Finding the biaxial strain in the (001) plane that gives Zr3HfO8 (P-4m2) a chosen minimum direct gap

Using FLEUR with PBE, we search for the biaxial strain in the (001) plane at which Zr3HfO8 (P-4m2) reaches a minimum direct gap of 4.33 eV, within 0.01 eV. The crystal structures were relaxed beforehand with PBEsol, a different method from the one used for these values. Calculations are available only at the following settings: -2.4, -1.6, -0.8 and 0 %.

A first run at 0 % yields 4.16 eV.
Since the first run already sat at one end of the range of settings and its value was too low, the remaining candidates all lie on one side of it. Of these, -1.6 % comes next, and it gives 4.27 eV.
A linear estimate from the last two runs puts the target at about -2.47 %. The nearest setting we can use is -2.4 %, and it gives 4.33 eV.
That is close enough to 4.33 eV, and the search stops after three runs.